One candidate at a time, PBEsol calculations in the unnamed code give the change in volume per atom of 13 point defects in crystals that contain oxygen, until one reaches 2.3 % within 0.2 %. The candidates and their distances to the site's neighbours, as found in earlier calculations, are these:

\begin{tabular}{lrrr}
\hline
candidate & crystal structure & defect & mean distance to neighbours (Å) \\
\hline
YGaO3 & P6\_3cm & Pb-doped, cell of 30 atoms & 2.26 \\
MgZnSi2O6 & R3 & 7.14\% V & 1.91 \\
Sr2RuO4 & I4/mmm & N-doped, cell of 35 atoms & 1.84 \\
ScAl2InO6 & R3 & Zn-doped, cell of 40 atoms & 2.06 \\
AlHO2 & Pa-3 & N-doped, cell of 32 atoms & 1.32 \\
La2Ti2O7 & Cmc2\_1 & V-doped, cell of 44 atoms & 1.90 \\
YPO4 & I4\_1/amd & F-doped, cell of 36 atoms & 2.13 \\
Al2NiO4 & spinel & Mg-doped, cell of 28 atoms & 2.04 \\
TiIrO4 & Cmmm & Rh-doped, cell of 24 atoms & 1.98 \\
SiO2 & P3\_221 & Pb-doped, cell of 27 atoms & 2.03 \\
ZrSiO4 & I4\_1/amd & 25\% Sc & 2.22 \\
WO3 & P6/mmm & Te-doped, cell of 24 atoms & 1.92 \\
LaVO4 & P2\_1/c & Nb-doped, cell of 24 atoms & 1.85 \\
\hline
\end{tabular}

Among point defects in crystals that contain oxygen, a larger distance to the site's neighbours has mostly gone with a larger change in volume per atom in earlier results, and the search uses this.

For Rh-doped TiIrO4, calculated first, the result is -0.3 %. Since the value falls short of the target, ZrSiO4 with 25% Sc follows, with a larger distance to the site's neighbours of 2.22 Å. It yields -0.1 %. This is too low, so a crystal with a larger distance to the site's neighbours is next: Pb-doped YGaO3, with 2.26 Å. It gives 4.1 %. No crystal meeting the condition was found in three runs. Taken together with the guiding rule, the results narrow the wanted distance to the site's neighbours to the interval between 2.22 Å and 2.26 Å. The untried candidates all lie outside it, so the search ends. The closest value obtained was 4.1 %, for Pb-doped YGaO3.